**The biaxial strain in the (0001) plane at which AlInCu2O4 (P-3m1) reaches a chosen density**

For AlInCu2O4 (P-3m1), the density is to be brought to 5.960 g/cm³, within 0.010 g/cm³, by choosing the biaxial strain in the (0001) plane. Calculations with PBEsol in GPAW at different settings settle the question. Here the available settings are -2.4, -1.6, -0.8 and 0 %, and results exist for no others.

A first calculation at 0 % yields 5.858 g/cm³.

We know that stretching a crystal usually lowers its density. With the value so far too low, this tells us to continue with -0.8 %, and that run yields 5.929 g/cm³.

The direction was right, but the step was too small. Going on to -2.4 % yields 6.078 g/cm³.

Since the results at -2.4 % and -0.8 % bracket the target, we choose -1.6 %, which lies between them, and obtain 6.003 g/cm³.

Since no further setting lies between -1.6 % and -0.8 %, and neither of their results is within the tolerance of the target, no setting satisfies the condition. The closest is -0.8 %, which gives 5.929 g/cm³. Linear interpolation between the two results suggests that 5.960 g/cm³ would be met at about -1.14 %.